**Picking one of the crystals of space group C2 by its density**

The task is to find which of 10 crystals of space group C2 reaches a density of 4.5 g/cm³ ±0.2 g/cm³. Candidates are run one by one with PET-OMAD-S in UPET 0.3.1. For all candidates the mean atomic mass is known already:

| candidate | mean atomic mass (u) |
|---|---|
| Ga3SbAs2 | 80 |
| LuScSi2O7 | 35 |
| Ta3SiGe5 | 104 |
| ZrHfTi2Si4Ge4 | 64 |
| Cd6TeSe3S2 | 92 |
| In2Cu2Te3S | 96 |
| AlInHgTe2S2 | 95 |
| ScTaGe2Pb2 | 131 |
| LiZnPTe2Se2 | 74 |
| Ti4Si7Ge | 38 |

The choice uses a trend from earlier results for crystals of space group C2: where the mean atomic mass is higher, the density is mostly higher too. The first candidate is In2Cu2Te3S, with a density of 5.9 g/cm³. Too high. A lower mean atomic mass should help, so Ga3SbAs2 (80 u) comes next and yields 5.4 g/cm³. Above the target. A lower mean atomic mass is tried with LiZnPTe2Se2 (74 u), which gives 4.5 g/cm³. So this one matches 4.5 g/cm³, and the search ends here.